We ask at which pressure the lattice parameter a of TiAlW (P-6m2) reaches 4.4835 Å, within 0.0030 Å. PET-OMat-S calculations in UPET 0.3.1 answer this. Calculations are available only at 0, 2.5, 5 and 7.5 GPa.

The search begins at 2.5 GPa, with a result of 4.5273 Å. So far the value is too high. The next setting is 7.5 GPa, chosen because pressure usually shortens the lattice parameters. It gives 4.4827 Å. The tolerance is met, and the search ends here.